Volume per atom of Zr4HfCN4 (R-3m) and the biaxial strain in the (11-20) plane required for a given value

The task is to find the biaxial strain in the (11-20) plane at which Zr4HfCN4 (R-3m) has a volume per atom of 12.76 Å³, to within 0.02 Å³. The answer is sought through MACE-MPA-0 calculations in MACE. The settings open to calculation are restricted to 0, +1, +2 and +3 %.

The search begins at 0 %, which gives 12.28 Å³. The value so far is too low. Since stretching a crystal usually gives it more volume, the next setting is +2 %, which gives 12.60 Å³.

The straight line through the two most recent results meets the target at about +3.0 %. The nearest possible setting is +3 %, and it gives 12.76 Å³. This falls within the tolerance of the target, so the search ends.